The aim here is to find which of 13 crystals that contain boron has a density of 4.9 g/cm³ within 0.1 g/cm³, calculating the density with r2SCAN+rVV10 in VASP for one candidate at a time. The mean atomic mass, already known for each candidate, is listed in the following table.

```
candidate      structure  mean atomic mass (u)
BP           zinc blende                  20.9
BAsN2                R3m                  28.4
AlBN2               Amm2                  16.5
GaBN2               Amm2                  27.1
RuB2                Pmmn                  40.9
AlBP2              P-4m2                  24.9
Ga3B3AsN5           P3m1                  32.2
LaB6               Pm-3m                  29.1
BSe                 R-3m                  44.9
BS              wurtzite                  21.4
Al2GaB3P3N3        P-62m                  24.3
Ga5BN6             P-62m                  37.0
In2B4PN5            P3m1                  31.2
```

Among crystals that contain boron, a higher mean atomic mass has mostly gone along with a higher density in earlier results, which served as a guide in this search.

Starting with In2B4PN5, the calculation yields 4.6 g/cm³.

Being too low, the result leads to Ga5BN6, a candidate with a higher mean atomic mass of 37.0 u. Its calculation gives 4.9 g/cm³.

That matches 4.9 g/cm³ within the tolerance, so this crystal is the one being looked for.